For CdS (NiAs type), the biaxial strain in the (11-20) plane is varied until the band gap equals 1.238 eV within 0.020 eV. Each run uses HSE06@PBE in GPAW. Structural relaxation was done in advance, with PBE. For this search, runs are limited to 0, +1, +2 and +3 %.

Starting point: 0 %, with a result of 1.409 eV. The first run used the outermost setting and gave a value that is too high. Only settings on one side remain, so the next run uses +1 %. It gives 1.294 eV.

The previous step went the right way but fell short. At +2 %, further along, the result is 1.171 eV. The search stops here without success. 1.238 eV falls between the results for +1 % and +2 %, which are adjacent settings, and neither comes within the tolerance. The nearest value, 1.294 eV, belongs to +1 %. Interpolating linearly gives about +1.5 % for the target.